## Picking a crystal by volume per atom among crystals of space group Cm

I wanted one of 12 crystals of space group Cm with a volume per atom of 24.96 Å³, within 0.40 Å³. The candidates were calculated one by one with SevenNet-l3i5 in SevenNet 0.13.0. The table lists the mean atomic mass of each candidate, which was known beforehand:

| candidate | mean atomic mass (u) |
|---|---|
| BaPb3S2O10 | 61.4 |
| Si3GeC2 | 30.2 |
| LuAlGa2O6 | 43.7 |
| Rb3KTa4O12 | 60.6 |
| Zn2GaIn3O8 | 48.1 |
| In5BN6 | 55.7 |
| MgZn4O5 | 36.6 |
| Al2Ga2InAs5 | 68.3 |
| Ga7SbAs2P4 | 63.1 |
| CuAgSi4P6 | 39.1 |
| AlGaIn6N8 | 56.1 |
| AlGa6As5P2 | 63.0 |

Among crystals of space group Cm, the earlier data show mean atomic mass and volume per atom mostly rising together: a higher mean atomic mass usually means a larger volume per atom. The choice of candidates follows that.

Si3GeC2 comes first, at 13.64 Å³.

The value falls short, so the search moves to a higher mean atomic mass. BaPb3S2O10, with 61.4 u, comes out at 17.28 Å³.

That's below the target. Next is Al2Ga2InAs5, whose mean atomic mass is higher at 68.3 u, and it gives 24.86 Å³.

This crystal fits 24.96 Å³, which means the search is over after three runs.